Which pressure gives ZrPtSe4 (P2/m) a lattice parameter b of 3.6903 Å, within 0.0030 Å? We address this with PBE+D3(BJ) calculations in VASP. Calculations are available only at 0, 1.5, 3 and 6 GPa.

At 0 GPa, the first calculation yields 3.7578 Å. The result to date is too high. The next step follows from the fact that pressure usually shortens the lattice parameters. Setting 3 GPa gives 3.7254 Å.

Fitting a straight line to the last two points gives roughly 6.2 GPa. The nearest setting we can use is 6 GPa. It returns 3.6907 Å. With this result inside the tolerance, the search stops.